For CdTe (zinc blende), the pressure is sought at which the volume per atom equals 31.3 Å³ within a tolerance of 0.2 Å³. The calculations are done with PBEsol in GPAW. A run may be performed at each of the settings 0, 2, 4 and 8 GPa, but at no other setting.

The search begins at 0 GPa, where the result is 33.9 Å³. The current value is too high. It is known that pressure lowers the volume per atom, so the search continues with 2 GPa, which yields 32.4 Å³. The straight line through the two most recent results meets the target at roughly 3.5 GPa. At 4 GPa, the nearest setting available, the result is 31.3 Å³. The target is thus met within the tolerance, and the search concludes after three runs.

All of the runs discussed above appear in the following table, in chronological order.

| pressure (GPa) | volume per atom (Å³) |
|---|---|
| 0 | 33.9 |
| 2 | 32.4 |
| 4 | 31.3 |